## Search for a target bulk modulus among crystals with the zinc-blende structure

Calculations with r2SCAN+rVV10 in VASP are used to identify, among 13 crystals with the zinc-blende structure, a crystal with a bulk modulus of 61.4 GPa, within 6.0 GPa. Candidates are taken one at a time.

The candidates and their volumes per atom, taken from earlier calculations, are as follows.

```
candidate  volume per atom (Å³)
SnC                       16.00
CdSe                      28.58
InAs                      28.18
BP                        11.60
GeC                       12.04
BAs                       13.65
InN                       15.55
BN                         5.88
SiGe                      21.15
InBi                      38.09
ScN                       14.48
ZrC                       16.40
CdS                       25.14
```

Earlier results for crystals with the zinc-blende structure show that a larger volume per atom mostly goes with a lower bulk modulus. This tendency guided the choice of candidates.

The first candidate is ScN, with a calculated bulk modulus of 151.0 GPa. The result lies above the target, so SiGe, whose volume per atom is larger at 21.15 Å³, is calculated next. It yields 88.0 GPa. A linear estimate based on the two most recent results suggests a volume per atom near 23.97 Å³. Calculated next is CdS, the nearest remaining at 25.14 Å³, giving 63.3 GPa. As the result lies within the tolerance, the search ended with this crystal.